There are 9 crystals of space group Pm that contain nitrogen to choose from. We look for one with a formation energy of -1.76 eV/atom, within 0.04 eV/atom, calculating one candidate at a time with PET-MAD-S 1.6 in UPET 0.3.1. The table below lists the volume per atom of each candidate, as known from earlier calculations.

\begin{tabular}{lr}
\hline
candidate & volume per atom (Å³) \\
\hline
Y2GaBN4 & 12.147 \\
Si2PbN4 & 12.338 \\
ZrHf6TiC2N6 & 11.698 \\
Ga3InN4 & 12.357 \\
Al5GaIn2As5N3 & 18.439 \\
Si2GeN4 & 11.013 \\
GaIn3N4 & 14.425 \\
Si2SnN4 & 12.077 \\
AlGa2SbN4 & 12.488 \\
\hline
\end{tabular}

The choice is guided by a trend seen in earlier results for crystals of space group Pm that contain nitrogen. In these, the formation energy is mostly higher where the volume per atom is larger. We begin with Y2GaBN4, which gives -1.17 eV/atom. The next candidate, ZrHf6TiC2N6, has a smaller volume per atom of 11.698 Å³, since the last result was too high. It gives -1.76 eV/atom. With this result the target is met within the tolerance. This crystal is the answer, and the search took two runs.